The question considered is which biaxial strain in the (0001) plane brings the minimum optical phonon frequency of Si2SnC3 (P3m1) to 133.5 cm⁻¹, with a tolerance of 0.5 cm⁻¹. It is answered by PET-OMAD-S calculations in UPET. Calculations are available only at the following settings: -3, -2, -1 and 0 %.

The search begins at 0 %, where the result is 124.0 cm⁻¹. A value that is too low at the outermost setting leaves only one direction open. This was the outcome of the first run, and the search continued with -2 %, which gave 131.1 cm⁻¹.

A linear estimate from the last two results places the target near -2.7 %. The closest setting, -3 %, gives 133.5 cm⁻¹. The search therefore ends, having required three runs in total.